Among 10 crystals that contain magnesium, we seek one with a band gap of 5.14 eV ± 0.10 eV, computing candidates in turn with PBEsol0 using the unnamed code. Structures were relaxed beforehand with PBEsol. Each candidate's mean atomic mass is available beforehand:

```
candidate   structure  mean atomic mass (u)
Mg3ZnO4         Pm-3m                    25
Mg2SeS           P3m1                    40
Mg3CdTe4        P-4m2                    87
MgHg4Te4Se        R3m                   142
Mg3ZnO4          Cmmm                    25
MgZn4O5           R3m                    37
MgCr2O4      I4_1/amd                    27
Mg3ZnO4          R-3m                    25
Mg3ZnO4        P4/mmm                    25
Mg2HfTiO6       Fm-3m                    37
```

Guided by earlier results, in which crystals that contain magnesium with a higher mean atomic mass mostly show a smaller band gap, the search proceeds accordingly. We start with Mg3ZnO4 (R-3m), whose band gap comes out as 5.83 eV. The result exceeds the target. Next is Mg2SeS, with a higher mean atomic mass of 40 u, which yields 4.42 eV. The value is too low. MgCr2O4, with a lower mean atomic mass (27 u), gives 5.17 eV. The search stops here: this is the crystal sought.